Exercise: which of 12 crystals of space group P-3m1 that contain sulfur has a mean nearest-neighbour distance of 2.72 Å, within 0.02 Å? The mean nearest-neighbour distance is calculated one candidate at a time with PBEsol in VASP. Each candidate's mean atomic mass, known in advance, is given below.

| candidate | mean atomic mass (u) |
|---|---|
| TiAgS2 | 54.96 |
| NaCu4S4 | 45.05 |
| SnPb2SeS2 | 112.70 |
| Ge3Se2S | 67.98 |
| Sn3SeS2 | 83.20 |
| GeSn2S3 | 67.70 |
| NaIrS2 | 69.83 |
| LiIrS2 | 65.82 |
| Lu2SO2 | 82.80 |
| MgZn2S3 | 41.87 |
| KIrS2 | 73.86 |
| Cd6SeS5 | 76.14 |

Earlier results for crystals of space group P-3m1 that contain sulfur show that those with a higher mean atomic mass mostly have a larger mean nearest-neighbour distance. This guides the choice of the next candidate. The first candidate is NaIrS2. Its mean nearest-neighbour distance comes out as 2.51 Å. The result is below target, so a higher mean atomic mass is called for. Sn3SeS2 has 83.20 u and comes out at 2.89 Å. Linear estimate from the last two points: a mean atomic mass of about 77.22 u. The closest remaining candidate is Cd6SeS5, at 76.14 u, which gives 2.72 Å. This is the required crystal. The search took three runs.